Using VASP with r2SCAN, the search determines the biaxial strain in the (001) plane at which the effective electron mass of BaTi2O5 (C2/m) equals 0.90 mₑ, within a tolerance of 0.01 mₑ. The structures used here were relaxed beforehand with PBE, a separate method from the one used for the properties. No runs can be made between the listed settings, which are -3, -1.5, 0, +1.5 and +3 %.

The initial run is made at −3 % and returns 0.84 mₑ.

With the starting setting at the edge of what is available and its result below the target, the search can only proceed in one direction. It moves to 0 %, where the calculation returns 0.90 mₑ. Since the result falls inside the tolerance, the search is complete after two runs.